I ask at which biaxial strain in the (11-20) plane the volume per atom of GaInAs2 (R-3m) reaches 20.88 Å³, within 0.02 Å³, and answer this with PBEsol calculations in GPAW 26.7.0. Calculations were feasible at -0.75, 0, +0.75 and +1.5 % and at no other setting.

I begin at 0 %, where I find 20.60 Å³.

At this point my result was too low. It is known that stretching a crystal usually gives it more volume, so the next setting I chose was +0.75 %, and it yielded 20.73 Å³.

Following a straight line through the last two runs, the target should lie near +1.62 %. The nearest available setting, +1.5 %, gives 20.88 Å³.

This matches the target of 20.88 Å³ within the tolerance, so I stopped the search after three runs.

The runs are summarized below in the order in which they were made.

| strain (%) | volume per atom (Å³) |
|---|---|
| 0 | 20.60 |
| 0.75 | 20.73 |
| 1.5 | 20.88 |